The aim was to identify, among 13 crystals of space group C222 that contain oxygen, a crystal whose band gap equals 2.558 eV to within 0.200 eV. Calculations at the r2SCAN level were run with VASP 6.6.1 for one candidate at a time. From earlier calculations, the following values of mean nearest-neighbour distance are available for the candidates.

```
candidate  mean nearest-neighbour distance (Å)
TiSi2O6                                  1.636
HfVMo2O8                                 1.977
HfTa2VO8                                 1.999
Zr2GeO6                                  1.844
ScNb2VO8                                 1.989
Hf3TiO8                                  2.004
ZrHfNb2O8                                2.044
ZrHf2SiO8                                1.911
Hf2GeO6                                  1.824
ZrHf2NbO8                                2.043
Zr2HfSiO8                                1.913
HfTi2VO8                                 1.947
Hf2NbMoO8                                2.013
```

Since, for crystals of space group C222 that contain oxygen, a larger mean nearest-neighbour distance has mostly been accompanied by a smaller band gap in earlier results, candidates are chosen with this in view.

Zr2GeO6 was calculated first, yielding a band gap of 5.046 eV. The value exceeds the target. Accordingly, HfVMo2O8, whose mean nearest-neighbour distance is larger at 1.977 Å, was calculated next and yielded 0.000 eV. A linear estimate from the last two results indicated a mean nearest-neighbour distance of about 1.910 Å. The nearest remaining candidate, ZrHf2SiO8 (1.911 Å), yielded 4.517 eV. Drawing a straight line through the previous two results pointed to a mean nearest-neighbour distance of about 1.940 Å. Among those left, HfTi2VO8 (1.947 Å) was closest. Its result was 0.425 eV. A linear estimate from the last two results placed the target at a mean nearest-neighbour distance of about 1.928 Å. The nearest candidate left was Zr2HfSiO8 (1.913 Å), which gave 3.908 eV. The search was stopped after five runs. As follows from the results collected and the rule applied, the wanted crystal should have a mean nearest-neighbour distance between 1.913 Å and 1.947 Å. No candidate in this interval remains to be tried. Of the values obtained, 3.908 eV for Zr2HfSiO8 came closest to 2.558 eV.